### Selecting a crystal by electron affinity from a set of films that contain copper

We want to find, among 10 films that contain copper, a crystal with an electron affinity of 3.19 eV, allowing 0.07 eV either way. The electron affinity is calculated one candidate after another with HSE06 in the unnamed code. Before these calculations, the structures were relaxed with PBEsol, a different method. For each candidate, the band gap has been calculated before, and we gather these values in the table below.

```
candidate         crystal structure                     film  band gap (eV)
BaCu2PbO3(100)                    –  13 Å, Pb at the surface            2.0
LiCuBrCl(11-20)                P3m1                   11.6 Å            4.0
Cu2O(111)                     Pn-3m                    9.8 Å            1.9
Ba2CuP2O8(001)                    –   13 Å, O at the surface            3.7
GaCuO2(100)                  Pna2_1                   13.3 Å            1.0
Ba2CuP2S2O6(001)                  –   13 Å, S at the surface            1.3
CuAgI2(11-20)                  P3m1                   10.8 Å            2.7
ScIn2Cu3O6(010)                C2/m                   14.8 Å            1.7
GaCuSe2(110)                  I-42d                   17.7 Å            1.8
CdCu2SiTe4(100)               I-42m                   12.2 Å            1.0
```

Earlier results for films that contain copper show that band gap and electron affinity mostly move in opposite directions, so that a larger band gap tends to go with a smaller value of electron affinity. We use this to guide the choice among the candidates.

The first candidate is GaCuO2(100), and its electron affinity comes out as 4.63 eV. Since the result is too high, we choose CuAgI2(11-20), whose band gap of 2.7 eV is larger. The calculation gives 3.18 eV. The result meets the condition, so this is the crystal sought, found after two runs.